### Tuning the volume per atom of BaSrRuO4 (I4mm) by biaxial strain in the (001) plane

At which biaxial strain in the (001) plane does the volume per atom of BaSrRuO4 (I4mm) come to 13.265 Å³, within 0.040 Å³? The question is addressed by calculations with PBEsol, carried out in Quantum ESPRESSO. Runs can be carried out at -4.5, -3, -1.5 and 0 %, and at no other settings.

The first run, at 0 %, gives 14.102 Å³. It is known that stretching a crystal usually gives it more volume. With the current value too high, the search therefore continues at -1.5 %, where the result is 13.822 Å³. According to a linear estimate from the last two runs, the target lies at about -4.5 %. A run at the nearest available setting, -4.5 %, gives 13.255 Å³. Since the target of 13.265 Å³ is met within the tolerance, the search stops here.